**Si5SnC6 (P3m1): biaxial strain in the (0001) plane required for a target band gap**

We seek the biaxial strain in the (0001) plane at which the band gap of Si5SnC6 (P3m1) reaches 1.700 eV within 0.040 eV, using calculations with GLLB-SC in GPAW. The calculations use structures previously relaxed with PBE. Computations were restricted to -2.4, -1.2, 0, +1.2 and +2.4 %.

The calculation at 0 % comes first and gives 1.914 eV.

The result is above the target. To find the direction, a second run is made at +2.4 %, which gives 2.189 eV.

A linear estimate from the last two runs puts the target at about -1.9 %. The nearest setting available is -2.4 %, which gives 1.420 eV.

A straight line through the last two runs reaches the target at about -0.7 %. The nearest available setting, -1.2 %, gives 1.689 eV.

The result matches the target of 1.700 eV within tolerance, and no further runs are needed.